The task is to find, among 12 crystals that contain aluminium, one with a transverse speed of sound of 2.98 km/s (within 0.07 km/s). Candidates are calculated one by one using PBE in GPAW 26.7.0. Earlier calculations give the mean nearest-neighbour distance for each candidate:

\begin{tabular}{lrr}
\hline
candidate & structure & mean nearest-neighbour distance (Å) \\
\hline
HfAl & P4/mmm & 2.9791 \\
Al4PN3 & P-43m & 2.0079 \\
TaAl & Cmmm & 2.8312 \\
AlGaAu & half-Heusler & 2.6483 \\
TaNbAl2Fe4 & R-3m & 2.5628 \\
Al2TlP3 & I-4m2 & 2.4314 \\
AlRh & CsCl type & 2.6067 \\
TiAl & P4/mmm & 2.8205 \\
Al4AsP3 & Pm & 2.3570 \\
AlNi & R-3m & 2.5104 \\
Al3Ni & Cu3Au type & 2.7206 \\
Al2CoCu & Heusler & 2.5314 \\
\hline
\end{tabular}

We can use a trend seen before in crystals that contain aluminium: a larger mean nearest-neighbour distance mostly comes with a lower transverse speed of sound. It points to the next candidate.

We start with TaNbAl2Fe4 and get 3.90 km/s. Since the result is too high, we turn to TaAl, which has a larger mean nearest-neighbour distance (2.8312 Å). It gives 2.50 km/s. By a linear estimate, the target needs a mean nearest-neighbour distance of about 2.7392 Å. Among the remaining crystals, Al3Ni is closest at 2.7206 Å. Its result is 2.97 km/s. Found it after three runs. The search ends.